Goal: find the biaxial strain in its plane that brings the band gap of Bi2Te3 (single layer) to 1.02 eV within 0.02 eV, using PBE+D3 calculations in Quantum ESPRESSO. For this check, calculations are possible at -1, 0, +1 and +2 % only, and I cannot add intermediate settings.

Starting point: 0 %, with a result of 0.97 eV. This is below the target, but one run alone does not show the trend. The second run, at +2 %, gives 0.78 eV. Moving that way took the result further from the target. At −1 %, on the other side, I get 1.06 eV. I found no setting that works. −1 % and 0 % are adjacent settings whose results bracket 1.02 eV, yet both miss it by more than the tolerance. The nearer one is −1 %, at 1.06 eV. Linear interpolation puts the target at roughly −0.6 %.

The complete run log, in order of execution, is as follows.

```
strain (%)  band gap (eV)
0                    0.97
2                    0.78
−1                   1.06
```